**Looking through crystals of space group Pm for a given mean nearest-neighbour distance**

Let's find which of 13 crystals of space group Pm reaches a mean nearest-neighbour distance of 2.283 Å, within 0.030 Å. The mean nearest-neighbour distance of each candidate comes from PET-MAD-S 1.6 in UPET, one at a time. Here's the mean atomic mass of each candidate, known before we start.

| candidate | mean atomic mass (u) |
|---|---|
| NbVSb2O10 | 39 |
| Ga2In2SbP3 | 73 |
| GaIn5Sb3P3 | 92 |
| SiSnPb | 118 |
| SiGeSnN4 | 39 |
| TaVS5 | 56 |
| ZnHg3TeSe2S | 123 |
| AlIn5As4P2 | 80 |
| MgCu3SeS3 | 49 |
| BeCd2HgTe4 | 118 |
| Ti3TaSi4 | 55 |
| TaNbV2O10 | 38 |
| YAl3N4 | 28 |

So for crystals of space group Pm, the earlier results suggest a rule: when the mean atomic mass is higher, the mean nearest-neighbour distance is mostly larger too. We use that to pick candidates.

We start with SiSnPb, and its mean nearest-neighbour distance comes out at 2.619 Å.

Since that's too high, we look for a lower mean atomic mass. For AlIn5As4P2 the mean atomic mass is 80 u, and the result is 2.545 Å.

We're over the target, so the next candidate should have a lower mean atomic mass. Ti3TaSi4 has 55 u, and it comes out at 2.469 Å.

The result is above the target, so we pick a crystal with a lower mean atomic mass, namely TaNbV2O10 at 38 u, and get 1.767 Å.

A linear estimate from the last two results points to a mean atomic mass of roughly 50 u. So we take MgCu3SeS3, whose mean atomic mass is 49 u, and get 2.281 Å.

So this crystal is the match, and the search ends after five runs.